**Finding the strain along [0001] under uniaxial stress that gives In2SbP (R3m) a target uniaxial stress**

This page tracks a search for the strain along [0001] under uniaxial stress that brings the uniaxial stress of In2SbP (R3m) to -1.2 GPa within 0.1 GPa, with each run done in GPAW 26.7.0 at the PBEsol level. The calculations can only be carried out at -1.5, -0.75, +0.75 and +1.5 %, so the answer has to come from among these settings.

A first run at +0.75 % comes out at 0.6 GPa.
Our current value is too high. Physics points the way here: more stretching needs more tensile stress. Following that, we moved to -0.75 % and obtained -0.6 GPa.
Drawing a straight line through the last two results puts the target near -1.50 %, so we run at -1.5 %, the closest setting available, and get -1.3 GPa.
That is close enough to the target of -1.2 GPa, and no further runs are needed.